Finding the right share of Br replaced by Cl for a target mean nearest-neighbour distance of CrBrO (single layer)

For CrBrO (single layer), which share of Br replaced by Cl brings the mean nearest-neighbour distance to 2.169 Å, give or take 0.002 Å? We find out by running MACE-MPA-0 in MACE. In this set of calculations, runs are possible at 0, 25, 50, 75 and 100 % and nowhere in between.

At 75 %, the first result is 2.150 Å. The value is too low, and one run alone does not show the direction, so we add a run at 100 %. Result: 2.140 Å. Drawing a straight line through the last two results, we expect the target at about 27 %. At 25 %, the nearest setting we can use, the result is 2.170 Å. That is within the tolerance, so the search ends here after three runs.